You want to know what biaxial strain in the (001) plane brings the minimum direct gap of GeSnO4 (I4_1md) to 3.39 eV, give or take 0.02 eV. I find out with PBE0 in VASP. Before these calculations, PBEsol serves to relax the crystal structures. I can run the calculations at -1.5, 0, +1.5 and +3 % and at no other settings.

The first run, at 0 %, gives 3.60 eV. The value lies above the target. To find the direction, I add a run at +3 %, which gives 3.40 eV. That is within the tolerance, and the search stops here.